The question is at which strain along [100] under uniaxial stress the volume per atom of AlIn3Sb3As (Pmmm) reaches 26.52 Å³, within 0.01 Å³. Calculations with PBE in VASP 6.6.1 answer it. Calculations are available only at -0.8, 0, +0.8 and +1.6 %.

We begin with a run at +0.8 %. This gives 26.58 Å³.

The last value was too high. It is known that stretching a crystal usually gives it more volume. We therefore try −0.8 %. With this setting the result is 26.43 Å³.

Drawing a straight line through the last two results gives about +0.16 % for the target. The nearest setting available is 0 %. It yields 26.52 Å³.

That meets the target of 26.52 Å³. No further runs are needed.